Tuning Nb15In (Pm-3m) to a set mean nearest-neighbour distance through the shear strain between [001] and [110]

Search for Nb15In (Pm-3m): at what shear strain between [001] and [110] is the mean nearest-neighbour distance equal to 2.7974 Å, within 0.0020 Å? Each run is a PBEsol calculation in Quantum ESPRESSO. Runs are available only at 0, +1.5, +3 and +4.5 %.

The search starts at 0 %. The result is 2.8085 Å. The first run sat at an extreme setting and came out too high. That leaves settings on one side only. +3 % is next. It gives 2.7818 Å. A linear estimate from the last two runs puts the target at about +1.2 %. The next run is at +1.5 %, the nearest setting. Result: 2.7980 Å. This is within the tolerance. The search ends.